For CsGaO2 (Fd-3m), the pressure giving a minimum direct gap of 3.482 eV, within 0.060 eV, is located through PBEsol calculations in VASP 6.6.1. The answer must come from runs at 0, 5, 10 and 15 GPa, since these are the only settings that can be computed.

Starting at 0 GPa gives 3.036 eV. The opening run at the end of the available range fell short of the target. With one side excluded, 5 GPa is tried next. It gives 3.499 eV. That meets the target within the tolerance. The search stops here after two runs. By interpolation, the setting for exactly 3.482 eV is about 4.82 GPa.